# Searching crystals that contain cadmium for a target minimum direct gap

Using LDA in VASP, candidates from 11 crystals that contain cadmium are calculated one after the other until one has a minimum direct gap within 0.10 eV of 0.53 eV. Structures were relaxed beforehand with r2SCAN.

The mean atomic mass of each candidate is already known and is listed below.

| candidate | mean atomic mass (u) |
|---|---|
| CdSO4 (Cmcm) | 35 |
| Cd5Te4Se (I-4m2) | 115 |
| MgCdSeS (Pmm2) | 62 |
| Cd3SeS2 (Imm2) | 80 |
| Cd8Te7Se (Pmm2) | 117 |
| K4CdAsP (R3m) | 54 |
| CdPb4Te4S (R3m) | 148 |
| Ba2CdGe2O7 (P-42_1m) | 54 |
| CsCdBr3 (P6_3/mmc) | 97 |
| CdCN2 (R-3m) | 38 |
| Mg2Zn2CdSe5 (Imm2) | 69 |

Within crystals that contain cadmium, earlier results mostly pair a higher mean atomic mass with a smaller minimum direct gap. The selection follows this.

A first calculation on MgCdSeS returns 1.42 eV. Too high. Next is CsCdBr3, which has a higher mean atomic mass (97 u), giving 2.65 eV. Moving on, since the result for CsCdBr3 went away from the target and does not fit the tendency. The mean atomic mass does not settle everything. With the value too high, CdPb4Te4S comes next for its higher mean atomic mass of 148 u, and it gives 0.60 eV. Close enough to 0.53 eV. This crystal is the one, found after three runs.